Calculations with HSE06 in the unnamed plane-wave code were used to determine the strain along [100] under uniaxial stress for which InAlN2 (P-4m2) reaches a band gap of 2.13 eV, within 0.01 eV. We took structures that had already been relaxed with r2SCAN. Calculations are available only at 0, +1, +2 and +3 %, so the answer is limited to these settings.

We started at 0 %, which gives 2.25 eV. With the first run at an extreme setting giving too high a value, there was only one way to go, and +2 % was run next, giving 2.17 eV. A linear estimate from the last two runs points to about +3.0 %. We used +3 %, as near to this as possible, and found 2.13 eV. The target, 2.13 eV, is thus reached within the tolerance after three runs, and the search ends.